We look for the strain along [001] under uniaxial stress at which PdIr2 (I4/mmm) has a density of 18.370 g/cm³, within 0.010 g/cm³. The runs use PBE in VASP. We can only run the calculations at -4.5, -3, -1.5 and 0 %.

Starting at -4.5 % yields 18.646 g/cm³. The current value is too high, and stretching a crystal usually lowers its density. We therefore try -3 % and get 18.566 g/cm³. A straight line through the last two runs reaches the target near +0.7 %. The closest available setting is 0 %, which gives 18.376 g/cm³. The result meets the tolerance. We stop here.

The table below lists all runs in the order they were made.

| strain (%) | density (g/cm³) |
|---|---|
| -4.5 | 18.646 |
| -3 | 18.566 |
| 0 | 18.376 |